The question here is which share of Cs replaced by Na brings the lattice parameter a of CsF (rock salt) to 5.234 Å, with a tolerance of 0.060 Å. The runs were done with PBEsol in SIESTA. Runs are possible only at the following settings: 0, 25, 50, 75 and 100 %.

The search begins with a run at 100 %, which gives 4.642 Å.
Starting from an extreme setting gave a value that is too low. That leaves settings on one side only, and the next run, with 50 %, gives 5.561 Å.
A straight line through the last two runs reaches the target at about 68 %. The nearest available setting is 75 %, which gives 5.252 Å.
This is within the tolerance, so the search ends here.

Here is the full list of runs, kept in the order in which they were made.

| share replaced (%) | a (Å) |
|---|---|
| 100 | 4.642 |
| 50 | 5.561 |
| 75 | 5.252 |